### Finding the pressure that gives AlGaIn6N8 (Pm) the wanted band gap

Task: find the pressure at which the band gap of AlGaIn6N8 (Pm) reaches 0.82 eV, within 0.02 eV. Each trial is a GLLB-SC calculation in GPAW 26.7.0. Before these calculations, the structures had been relaxed with another method, PBE. Keep in mind that calculations are possible at 0, 3, 6, 9 and 12 GPa only.

We start at 0 GPa and obtain 0.63 eV. Since the starting setting was an extreme one and its result came out too low, the search can only move in one direction. Trying 6 GPa gives 0.81 eV. With this, the result is within the tolerance and we stop after two runs.